The elastic constant C12 of 13 crystals that contain zinc is calculated one by one with rigid-ion Morse in LAMMPS until one comes to 54.25 GPa within 5.00 GPa.

The table lists the mean nearest-neighbour distance of every candidate, taken from earlier calculations.

| candidate | mean nearest-neighbour distance (Å) |
|---|---|
| MgZn4O5 (I-4m2) | 1.9661 |
| ZrTiZn2O6 (R3) | 1.9812 |
| Ca3ZnO4 (Pm-3m) | 2.3398 |
| Sr3ZnO4 (Pm-3m) | 2.5011 |
| Mg5Zn2O7 (R-3m) | 2.1067 |
| MgZn2SiO5 (P4/nmm) | 1.7910 |
| ZnSiO3 (R3c) | 1.7715 |
| Zn5CoO6 (P3m1) | 1.9643 |
| ZnCr4CoO8 (F-43m) | 1.9781 |
| CaZn5O6 (P31m) | 1.9755 |
| Mg3ZnO4 (Pm-3m) | 2.1112 |
| MgZn3GeO6 (R3m) | 1.9423 |
| Mg2Zn3O5 (R3m) | 1.9664 |

Earlier results for crystals that contain zinc show that those with a larger mean nearest-neighbour distance mostly have a lower elastic constant C12. This trend guides the choice of candidates, and it applies only to crystals that contain zinc.

A first calculation for Mg5Zn2O7 yields 106.06 GPa. Above target, so a larger mean nearest-neighbour distance is needed. Ca3ZnO4, at 2.3398 Å, gives 52.59 GPa. The search stops here, since this crystal meets the target. Total: two runs.